Target: an in-plane stress of −3.04 GPa for InP (zinc blende), within 0.30 GPa. Setting to vary: biaxial strain in the (001) plane. Each value is calculated with PBEsol in GPAW. Runs are possible only at -3, -1.5, +1.5 and +3 %.

At +1.5 %, the first run gives 1.29 GPa. We try −1.5 % next, because the value is too high and more stretching needs more tensile stress. The run gives −1.41 GPa. From the last two runs, a linear estimate gives about −3.3 %. The closest setting we can use is −3 %. This gives −2.96 GPa. This meets the target of −3.04 GPa. The search took three runs.